### Finding the biaxial strain in the (001) plane that gives Si5Ge3C2 (I-4m2) a chosen density

We want to find the biaxial strain in the (001) plane at which the density of Si5Ge3C2 (I-4m2) comes to 3.786 g/cm³, to within 0.007 g/cm³, and use PBE calculations in VASP 6.6.1 for this purpose. It is worth keeping in mind that the runs are limited to a fixed set of settings, namely 0, +1, +2 and +3 %.

Our first run is at 0 %. It gives 3.831 g/cm³. As stretching a crystal usually lowers its density, and the present value is too high, the search moves towards +2 %. With this setting we obtain 3.735 g/cm³. Drawing a straight line through the last two results, we expect the target near +0.9 %. We run the closest available setting, +1 %, and obtain 3.783 g/cm³. With 3.783 g/cm³ at +1 %, the target of 3.786 g/cm³ is met, and the search ends after three runs.